Calculations with PBE, performed in VASP 6.6.1, are used to determine the biaxial strain in the (10-10) plane at which InCuO2 (R-3m) attains a strain normal to the plane of −0.652 %, within 0.200 %. The admissible settings for a run are limited to -1.6, -0.8, +0.8 and +1.6 %.

The initial run is made at −0.8 % and gives 0.799 %.
At this stage the result was too high. It is known that a crystal that is stretched in a plane usually gets thinner across it. Accordingly, the search moved to +1.6 %, where the calculated value was −1.531 %.
A straight line through the last two runs reaches the target at about +0.69 %. The nearest available setting, +0.8 %, gives −0.782 %.
This satisfies the tolerance. In total the search comprised three runs.